### Finding the biaxial strain in the (100) plane that gives W3Si4Ge2 (Cm) the wanted volume per atom

Using LDA in Quantum ESPRESSO, we look for the biaxial strain in the (100) plane at which the volume per atom of W3Si4Ge2 (Cm) equals 14.133 Å³ to within 0.030 Å³. Keep in mind that calculations are available only at 0, +0.75, +1.5 and +2.25 %, so the answer has to be one of these settings.

Starting at 0 %, we find 13.620 Å³. So far the result is too low. Recall that stretching a crystal usually gives it more volume. Following that, we try +0.75 % next and obtain 13.789 Å³. A linear estimate from the last two points puts the target near +2.28 %. We take the closest setting, +2.25 %, and obtain 14.134 Å³. This is within the tolerance, so the search stops here.